### Searching crystals that contain platinum for a chosen mean nearest-neighbour distance

The question is which of 15 crystals that contain platinum reaches a mean nearest-neighbour distance of 2.7563 Å, to within 0.0100 Å. Each candidate is calculated separately with PBEsol, using GPAW.

The mean atomic mass is known for all candidates and is given below.

| candidate | mean atomic mass (u) |
|---|---|
| Mn2NiPt (Cmmm) | 90.91 |
| Ti3PtSi4 (Pm) | 56.38 |
| PtRuSiGe (Pm) | 99.22 |
| Ti3Co2PtSi2Ge (Amm2) | 65.04 |
| PtW2Si5 (P4/mmm) | 87.90 |
| Ag2Au3Pt4Sn3 (P-3m1) | 161.92 |
| CdPt7 (Fm-3m) | 184.75 |
| Fe2NiPt (I4/mmm) | 91.37 |
| Nb3Pt2Mo3 (R32) | 119.59 |
| TiAl8Pt3 (C222) | 70.75 |
| AlPt (P4/mmm) | 111.03 |
| CoPtSi4 (P4/mmm) | 61.06 |
| Hf2NiPt5Si8 (Pm) | 100.98 |
| MnFe2Pt (I4/mmm) | 90.43 |
| Pd3Pt3Si2Ge (Amm2) | 114.81 |

The choice is guided by earlier results for crystals that contain platinum. In these, the crystals with a higher mean atomic mass mostly also have a larger mean nearest-neighbour distance.

1. The first calculation is for MnFe2Pt and gives 2.5417 Å.
2. This is too low, so the next candidate should have a higher mean atomic mass. We take Ag2Au3Pt4Sn3, whose mean atomic mass is 161.92 u. It gives 2.7561 Å.

This result is within the tolerance, so this is the crystal being sought.